At which share of Al replaced by Ru does the lattice parameter a of LaAlO3 (R-3c) reach 5.488 Å, within 0.004 Å? Calculations with PET-OMat-S in UPET answer this question. Calculations can only be run at 0, 7.14, 12.5 and 25 %.

Starting at 7.14 %, the calculation yields 5.434 Å. Since the value is too low and the direction is not yet known, a second run follows at 0 %, giving 5.409 Å. A straight line through the last two runs reaches the target at about 22.6 %. The nearest available setting is 25 %, which gives 5.488 Å. With this, the search is complete after three runs.